This search runs through 9 mercury-doped crystals to find a substitution energy of 1.58 eV, allowing 0.20 eV. Calculations with PBE in Quantum ESPRESSO are done for one crystal at a time.

The table lists the change in volume per atom of each candidate, taken from earlier calculations.

| candidate | crystal structure | defect | change in volume (%) |
|---|---|---|---|
| MgCd2S3 | P6_3mc | Hg-doped, cell of 36 atoms | 0.159 |
| AlGaIn2O6 | R3 | Hg-doped, cell of 40 atoms | 3.575 |
| GaPt6Bi | P4/mmm | Hg-doped, cell of 32 atoms | 1.022 |
| LaIn5Ir | P4/mmm | Hg-doped, cell of 28 atoms | −0.184 |
| NaBiO3 | R-3 | Hg-doped, cell of 30 atoms | 1.157 |
| ScInO3 | R32 | Hg-doped, cell of 40 atoms | 0.982 |
| LiF | I4/mmm | Hg-doped, +0.5% biaxial strain in the (001) plane, cell of 32 atoms | 14.877 |
| Ti2GaCuO6 | R3 | Hg-doped, cell of 40 atoms | 3.450 |
| AlCuTe2 | I-42d | Hg-doped, cell of 32 atoms | 1.137 |

For mercury-doped crystals, earlier results indicate that the substitution energy is mostly higher where the change in volume per atom is larger. This serves as a guide.

Hg-doped MgCd2S3 is calculated first and gives a substitution energy of 1.06 eV.

The result falls short of the target. The next candidate should have a larger change in volume per atom, and Hg-doped GaPt6Bi, at 1.022 %, is chosen. It yields 1.60 eV.

This crystal is the one sought, and the search ends.